The task is to find, among 14 crystals of space group R3m that contain nitrogen, one with an elastic constant C33 of 371.99 GPa, give or take 10.00 GPa. Candidates are calculated one by one with PET-OMat-S in UPET.

Here are the candidates alongside their formation energy, as found in earlier calculations.

```
candidate    formation energy (eV/atom)
Hf2Ti2N3                        −1.4813
In2B2SbAsN2                      0.0105
ZrHf4CN4                        −1.6655
In5Sb3N2                         0.2723
BSbN2                            0.3481
AlInSbN                         −0.0171
ScAlIn2N4                       −0.5815
Al4Ga3As2N5                     −0.7877
Y2Sc4GaN7                       −1.5866
ZrHf3CN3                        −1.6307
YSc2Ga2N5                       −1.0893
GaBAsN                          −0.2700
InBSbN                           0.0960
NbVSiN                          −0.6300
```

For crystals of space group R3m that contain nitrogen, past results indicate that the formation energy and the elastic constant C33 tend to move in opposite directions. A higher formation energy therefore points to a lower elastic constant C33, which informs the next choice.

1. The search opens with In2B2SbAsN2, and the result is 218.70 GPa.
2. To bring the value up, the next choice has a lower formation energy: Al4Ga3As2N5, at −0.7877 eV/atom, giving 91.59 GPa.
3. Al4Ga3As2N5 goes the wrong way, which shows that the formation energy alone does not decide the outcome. The search continues. To bring the value up, the next choice has a lower formation energy: ZrHf3CN3, at −1.6307 eV/atom, giving 398.65 GPa.
4. A straight line through the last two results puts the target at a formation energy of about −1.5575 eV/atom. The nearest of the remaining candidates is Y2Sc4GaN7, at −1.5866 eV/atom, and it gives 370.18 GPa.

With that result, the search has found its crystal, after four runs.